Solution: choosing the share of Cd replaced by Zn that gives HgCdTe2 (P3m1) its wanted lattice parameter a

Question: which share of Cd replaced by Zn gives HgCdTe2 (P3m1) a lattice parameter a of 7.9559 Å, within 0.0100 Å? It is answered by runs with PBEsol in VASP. The setting must be one of 0, 25, 50, 75 and 100 %, as no other runs are possible.

Run one is made at 25 % and gives 7.8907 Å. The result lies below the target. To find the direction, a second run is made at 50 %: 7.8288 Å. Turning around after the wrong step, the run at 0 % gives 7.9528 Å. That result is close enough to the target of 7.9559 Å, and the search stops after three runs.